Screening crystals of space group I-4 to match a target minimum direct gap

In this example we had 14 crystals of space group I-4 and wanted to find one with a minimum direct gap of 4.878 eV, within 0.200 eV. We calculated the minimum direct gap with PBE in CP2K 2026.2, one candidate at a time. The structures used here came from an earlier relaxation with PBEsol. The table below lists the mean atomic mass of each candidate, which was already known before the search.

```
candidate,mean atomic mass (u)
Al2AsPO8,24
LiIn2AgSe4,83
HfC5N8,25
InCuSn2P4,67
LiAuRe2O8,59
BPS4,28
SrCaHfTiO6,45
BPO4,18
AlGa4Sb5,91
LiGeBO4,22
GaPO4,27
AlGa4N5,38
LaScAlInO6,42
AlPO4,20
```

Among crystals of space group I-4, a higher mean atomic mass had mostly gone together with a smaller minimum direct gap in earlier results. This pattern helped us decide which candidate to try.

The search started with HfC5N8. The calculation gave 1.523 eV.

The result was below the target. We therefore picked AlPO4, with a lower mean atomic mass of 20 u, and got 5.751 eV.

A straight line through the last two results put the target at a mean atomic mass of about 21 u. Of the candidates left, LiGeBO4 came nearest (22 u), and it gave 5.110 eV.

This was too high, so next we chose a crystal with a higher mean atomic mass: Al2AsPO8, whose mean atomic mass is 24 u. It gave 4.757 eV.

The value lay within the tolerance, so this crystal was the one, and the search was complete after four runs.